### Locating a target formation energy within a set of crystals of space group Cmc2_1

We sought which of 8 crystals of space group Cmc2_1 has a formation energy of -2.07 eV/atom, within 0.06 eV/atom, calculating the formation energy one candidate at a time with r2SCAN in VASP 6.6.1.

The mean nearest-neighbour distance of each candidate is known from earlier calculations and is listed in the following table.

```
candidate   mean nearest-neighbour distance (Å)
Na2GeS3                                   2.389
Mg3Se2S                                   2.491
In3As2P                                   2.586
Al3As2P                                   2.399
Na2GeO3                                   1.924
MgZn2TeSe2                                2.512
Ga3As2P                                   2.390
Ti2N2O                                    1.851
```

The choice among the candidates is guided by earlier results for crystals of space group Cmc2_1, in which a larger mean nearest-neighbour distance mostly came with a higher formation energy.

Calculated first, MgZn2TeSe2 has a formation energy of -0.94 eV/atom.

As the result is too high, Na2GeO3 was taken next because of its smaller mean nearest-neighbour distance, 1.924 Å, and it gives -1.99 eV/atom.

A linear estimate from the last two results places the target near a mean nearest-neighbour distance of 1.879 Å. The closest remaining candidate is Ti2N2O, with 1.851 Å. It gives -2.07 eV/atom.

This matches the target of -2.07 eV/atom within the tolerance, so this crystal is the one in question.